The aim is to find the biaxial strain in the (100) plane at which the mean nearest-neighbour distance of ScCrMo2 (P2/m) reaches 2.604 Å, within 0.004 Å. Calculations with PBEsol in VASP 6.6.1 are used to answer this. The choice is limited to -2, -1, 0, +1 and +2 %, because runs were possible only at these settings.

We start at 0 %, which gives 2.645 Å. Up to this point the value was too high. It is known that stretching a crystal usually moves its atoms apart, so the search moved to -2 % and obtained 2.602 Å. The difference from the target is within the tolerance, and the search was complete after two runs.